### Finding the biaxial strain in the (0001) plane that gives Li3P (P6_3/mmc) a chosen band gap

At what biaxial strain in the (0001) plane does the band gap of Li3P (P6_3/mmc) come to 1.251 eV, within 0.007 eV? I answered this with HSE03 calculations in the unnamed plane-wave code. All structures had first been relaxed with PBEsol, and these relaxed structures were then used for the calculations. The calculations were limited to the settings 0, +1, +2 and +3 %. Any answer therefore refers to one of these values rather than to a point in between.

The search began with a run at 0 %, giving 1.157 eV. The first run used the setting at one end of the available range, and the value it gave was too low. This meant that only the settings on one side of it were left to try, so the next run used +2 %, which gave 1.250 eV. This is close enough to 1.251 eV to meet the tolerance, and so the search ended.